Calculations with PBEsol in VASP are used to find the biaxial strain in the (001) plane for which Pd3PtSe4S4 (P-1) attains a mean nearest-neighbour distance of 2.3051 Å, to within 0.0010 Å. The settings considered here are restricted to -1.5, 0, +1.5 and +3 %.

The search is begun at 0 %, where 2.2908 Å is found. It is known that stretching a crystal usually moves its atoms apart. With the current value too low, the calculation was therefore repeated at +3 %, which yielded 2.3057 Å. The result is therefore sufficiently close to the target of 2.3051 Å, and no further runs were needed. An exact value of 2.3051 Å would correspond, by interpolation between the runs, to roughly +2.88 %.